## Searching crystals that contain magnesium for a target maximum zone-centre phonon frequency without LO shift

Which of 10 crystals that contain magnesium has a maximum zone-centre phonon frequency without LO shift of 271.2 cm⁻¹, within 20.0 cm⁻¹? The maximum zone-centre phonon frequency without LO shift is calculated for one candidate at a time with PET-OMat-S in UPET.

Previous calculations have determined the volume per atom of each candidate. These values are collected in the table below.

```
candidate            volume per atom (Å³)
MgCdS2 (P3m1)                       24.61
Mg3CdO4 (Cm)                        13.33
Mg14ZnIn (Amm2)                     22.25
Mg2HgTe3 (I-4m2)                    35.27
MgMn6Ga3As3 (P-6m2)                 14.34
MgGaB2C2 (Pmm2)                     10.87
Mg2ZnTeSe2 (Immm)                   22.26
Mg2Pb3Se2S3 (R3m)                   24.34
Mg5Co9As7 (P-6)                     14.14
Mg3Zn3N4 (P2/m)                     12.44
```

Among crystals that contain magnesium, a larger volume per atom has mostly gone with a lower maximum zone-centre phonon frequency without LO shift in earlier results. This trend guides the choice of candidates.

1. The search begins with MgGaB2C2, which gives 1300.3 cm⁻¹.
2. Because the value is too high, the search turns to Mg2HgTe3, which has a larger volume per atom (35.27 Å³). The calculation gives 265.9 cm⁻¹.

This value matches 271.2 cm⁻¹ within the tolerance, so this crystal is the one that was looked for.